The question here is which of 12 crystals of space group P3m1 has a maximum zone-centre phonon frequency without LO shift of 339.2 cm⁻¹, within 20.0 cm⁻¹. The maximum zone-centre phonon frequency without LO shift is calculated with PBE in the unnamed code, one candidate at a time. We already have the mean nearest-neighbour distance of each candidate from earlier calculations. I have listed them here:

| candidate | mean nearest-neighbour distance (Å) |
|---|---|
| Ge11C | 2.37 |
| MgZnCdTe3 | 2.76 |
| Al2SbAs | 2.54 |
| MgZn2Sn3O6 | 2.09 |
| MgZn2Cd3O6 | 2.04 |
| AlGa5P6 | 2.38 |
| Si5SnC6 | 1.91 |
| YGa2N3 | 2.01 |
| Sn2PbTe2Se | 3.11 |
| CdPbTeSe | 2.81 |
| GaBP2 | 2.09 |
| AlGaSbP | 2.47 |

In earlier results for crystals of space group P3m1, the ones with a larger mean nearest-neighbour distance were mostly the ones whose maximum zone-centre phonon frequency without LO shift was lower, and that guided the order of the search.

The first calculation, for Ge11C, gave 584.1 cm⁻¹.

Too high, so the search moved to a larger mean nearest-neighbour distance. The next candidate, MgZnCdTe3 with 2.76 Å, gave 255.5 cm⁻¹.

From the two latest results, a straight line suggests a mean nearest-neighbour distance of roughly 2.66 Å. Among the remaining candidates, Al2SbAs is closest with 2.54 Å. Its result was 344.2 cm⁻¹.

Since that is close enough to 339.2 cm⁻¹, this crystal is the one the search was meant to find, and the search ends after three runs.